### Searching crystals that contain silver for a given formation energy

Among 11 crystals that contain silver, I look for one with a formation energy of -0.4159 eV/atom, allowing 0.0700 eV/atom either way. Each candidate is calculated separately with r2SCAN in VASP. From earlier calculations I already know the mean nearest-neighbour distance of each candidate:

| candidate | mean nearest-neighbour distance (Å) |
|---|---|
| MgAg2Pb (P6_3/mmc) | 2.8302 |
| CdAgAsS3 (Cc) | 2.3541 |
| GaAgHg2Te4 (I-42m) | 2.7146 |
| ScAg3Cl4F2 (I4/mmm) | 2.3249 |
| AgW3 (Fm-3m) | 2.7633 |
| GaAgHg2Se4 (I-42m) | 2.5182 |
| NaAgO (half-Heusler) | 2.4223 |
| InAg3 (P-3m1) | 2.9020 |
| ZnAg2SiO4 (Pc) | 1.8478 |
| Ag2SeBr6 (Fm-3m) | 2.7689 |
| TaNbAg2O6 (R-3) | 2.0799 |

Within crystals that contain silver, the earlier data show that a larger mean nearest-neighbour distance usually means a higher formation energy. This guides which crystal I look at next. First I calculate ZnAg2SiO4, which gives -1.6284 eV/atom. Since the value is too low, I choose a crystal with a larger mean nearest-neighbour distance, namely ScAg3Cl4F2 at 2.3249 Å. Its result is -1.5976 eV/atom. Too low, so the next candidate should have a larger mean nearest-neighbour distance. I pick Ag2SeBr6, with 2.7689 Å, which gives -0.1586 eV/atom. The linear estimate from the last two results is a mean nearest-neighbour distance of about 2.6895 Å. Among the remaining crystals, GaAgHg2Te4 with 2.7146 Å is nearest, and its result is -0.2663 eV/atom. The result lies above the target. Next I take GaAgHg2Se4, with a smaller mean nearest-neighbour distance of 2.5182 Å, and obtain -0.3880 eV/atom. This crystal meets the requirement, so no further candidates need to be checked.